## Screening of films with (11-20) faces for a given electron affinity

Among 8 films with (11-20) faces, we searched for one with an electron affinity of 4.36 eV to within 0.05 eV. Each candidate was calculated in turn with PBE+D3(BJ) as implemented in GPAW. The crystal structures had been relaxed beforehand with a different method, PBE. The band gap of each candidate is known from earlier calculations and is listed below.

```
candidate         crystal structure                    film  band gap (eV)
Be3Se2S(11-20)                    –  11 Å, S at the surface           3.13
Al3As2P(11-20)                 P3m1                   4.0 Å           2.05
Cd3TeSeS(11-20)                P3m1                   8.8 Å           1.40
In3SbAsP(11-20)                P3m1                   8.9 Å           0.82
Be3Se2O(11-20)                    –  11 Å, O at the surface           3.17
Ga2InSb2P(11-20)               P3m1                   8.7 Å           0.91
MgZnSe2(11-20)                 P3m1                   4.1 Å           3.06
GaBP2(11-20)                   P3m1                   8.8 Å           0.65
```

Earlier results for films with (11-20) faces show that those with a larger band gap mostly have a smaller electron affinity. This trend guides the choice of candidates. We started with Al3As2P(11-20), which gave 3.71 eV. The last result fell short of the target. We therefore moved to a smaller band gap and calculated Cd3TeSeS(11-20) (1.40 eV), obtaining 4.21 eV. A straight line through the last two results puts the target at a band gap of about 1.20 eV. Of the remaining candidates, Ga2InSb2P(11-20) comes nearest, at 0.91 eV, and it gave 3.74 eV. The result for Ga2InSb2P(11-20) moved away from the target, against the rule of thumb. So the band gap is not all that counts. To raise the result, the next candidate needed a smaller band gap. GaBP2(11-20), with 0.65 eV, gave 4.33 eV. It is therefore the crystal that was looked for. The search required four runs.